**Setting the share of In replaced by Al for a target shear modulus in GaIn3P4 (Pm)**

For GaIn3P4 (Pm), the goal is a shear modulus of 34.89 GPa, with a tolerance of 0.70 GPa. The setting to vary is the share of In replaced by Al, and each run is a PET-MAD-S 1.6 calculation in UPET. The available runs cover 0, 33.3, 66.7 and 100 % and nothing in between.

A first run at 33.3 % returns 38.58 GPa.

That is too high, and a single run does not show which way to go, so a second run follows at 0 %. It gives 34.77 GPa.

This result falls inside the tolerance, and the search stops here.